Using GLLB-SC in GPAW, we look for the strain along [010] under uniaxial stress that brings the minimum direct gap of AlGa2N3 (Cmc2_1) to 4.000 eV, within 0.010 eV. The structures used here come from an earlier relaxation with PBEsol, not with the method of the present calculations. The runs can only be made at the following settings: 0, +1.2, +2.4 and +3.6 %.

We start at 0 %. This gives 4.294 eV. The first run used a setting at one end of the range, and its value came out too high. Only settings on one side remain, so the next run uses +1.2 %. It gives 4.206 eV. A straight line through the last two runs reaches the target at about +4.0 %. The nearest available setting is +3.6 %, which gives 4.005 eV. That is close enough to 4.000 eV, and no further runs are needed.